Target density within a set of crystals that contain nitrogen

This report tracks a search among 13 crystals that contain nitrogen for a density of 7.40 g/cm³ within 0.40 g/cm³, using PBEsol in SIESTA 5.4.2, one candidate per run.

The mean atomic mass of each candidate is already known:

| candidate | mean atomic mass (u) |
|---|---|
| Sc3AlN4 (P-43m) | 27.23 |
| HfTi2CN2 (C2/c) | 52.37 |
| AlGaIn2N4 (Cm) | 47.80 |
| ZrNbCN (R3m) | 52.54 |
| CdGeAsN (P3m1) | 68.49 |
| Hf4CN3 (Pm-3m) | 96.00 |
| Ta2N (R-3m) | 125.30 |
| RuMoN2 (P-3m1) | 56.26 |
| ZnN (zinc blende) | 39.69 |
| Al2InN3 (P3m1) | 35.13 |
| NbN (wurtzite) | 53.46 |
| ScAlIn2N4 (Pmmm) | 44.70 |
| Mg3CdI2N2 (Cmm2) | 58.39 |

The choice is guided by earlier results for crystals that contain nitrogen: there, a higher mean atomic mass mostly means a higher density.

Run 1, ZnN: 5.67 g/cm³.

Too low. We move to a higher mean atomic mass and take ZrNbCN (52.54 u), which gives 7.56 g/cm³.

With the target, 7.40 g/cm³, met, this is the crystal sought. The search ends after two runs.